There are 8 films with (11-20) faces to choose from. We look for one with a surface energy of 0.996 J/m², within 0.070 J/m², calculating one candidate at a time with MACE-MPA-0 in MACE. Earlier calculations give the mean nearest-neighbour distance of every candidate. These values are collected in the following table.

```
candidate,crystal structure,film,mean nearest-neighbour distance (Å)
In2CS(11-20),P3m1,3.8 Å,2.206
GaIn2As3(11-20),P3m1,4.2 Å,2.534
Ni3N(11-20),P6_322,11.5 Å,1.851
Ta2Nb2C3(11-20),R3m,7.8 Å,2.122
Ga3SbAsP(11-20),P3m1,6.1 Å,2.435
ScZnGaO4(11-20),R3m,4.9 Å,1.932
AlInCdO4(11-20),R3m,8.3 Å,1.984
Cd2SeS(11-20),R3m,4.3 Å,2.530
```

Among films with (11-20) faces, a larger mean nearest-neighbour distance has in earlier results mostly gone together with a lower surface energy. The search draws on this tendency.

For Ta2Nb2C3(11-20), the first candidate, the calculation yields 2.785 J/m².

Since the value is too high, the next candidate should have a larger mean nearest-neighbour distance. For GaIn2As3(11-20) (2.534 Å), the result is 0.409 J/m².

The straight line through the previous two results points to a mean nearest-neighbour distance of about 2.432 Å. The nearest candidate left is Ga3SbAsP(11-20), whose mean nearest-neighbour distance is 2.435 Å. The result is 0.496 J/m².

The value lies below the target. A smaller mean nearest-neighbour distance is called for, and In2CS(11-20), at 2.206 Å, gives 0.524 J/m².

The rule that guided the search, together with the results obtained, points to a mean nearest-neighbour distance between 2.122 Å and 2.206 Å. No candidate that remains untried has a mean nearest-neighbour distance in this range. The search therefore ends here without a result. Of the crystals computed, In2CS(11-20) came closest, with 0.524 J/m².